Mg3CdO4 (Pm-3m): biaxial strain in the (110) plane needed for a given static permittivity

For Mg3CdO4 (Pm-3m), the question is which biaxial strain in the (110) plane gives a static permittivity of 17.82 within 0.30. Each run is a PBEsol calculation in Quantum ESPRESSO 7.5. Calculations are available only at -1, 0, +1 and +2 %.

A first calculation at 0 % yields 18.68.
This is too high, and one run does not show which way to go, so a second run is made at +2 %. It gives 22.99.
Wrong direction: the next run is at -1 %, on the other side, giving 17.73.
This value is close enough to 17.82, so no further runs are needed. Total: three runs.

Below is a list of all runs, in the order in which they were made.

| strain (%) | static relative permittivity |
|---|---|
| 0 | 18.68 |
| 2 | 22.99 |
| -1 | 17.73 |